Finding the strain along [001] under uniaxial stress at which Ca2TiSiO6 (P4/mmm) has a given minimum direct gap

We want the minimum direct gap of Ca2TiSiO6 (P4/mmm) to be 2.346 eV, within 0.005 eV. The question is which strain along [001] under uniaxial stress gives this. Calculations with PBE in GPAW 26.7.0 answer it. Only the following settings can be computed: -2.25, -1.5, -0.75 and 0 %.

We start at 0 %. The result is 2.314 eV.

The first run used a setting at one end of the range, and its value is too low. Only settings on one side remain. The next run uses -1.5 %. It gives 2.375 eV.

A linear estimate from the last two runs gives about -0.79 %. The nearest available setting is -0.75 %. There we get 2.344 eV.

That is within the tolerance, and no further run is needed.